Search over biaxial strain in the (10-10) plane for NaZr2BiO6 (R3). Goal: volume per atom = 13.25 Å³ within 0.03 Å³. Runs: PBEsol, GPAW 26.7.0. Runs are available only at -2, -1, 0, +1 and +2 %.

Start at 0 %. Result: 13.44 Å³. The result is too high, and stretching a crystal usually gives it more volume. That points to -2 %, which was run next and gives 13.11 Å³. Estimate by straight line: -1.2 %. Next run at -1 %: 13.27 Å³. This is within the tolerance around the target of 13.25 Å³, so the search ends here after three runs.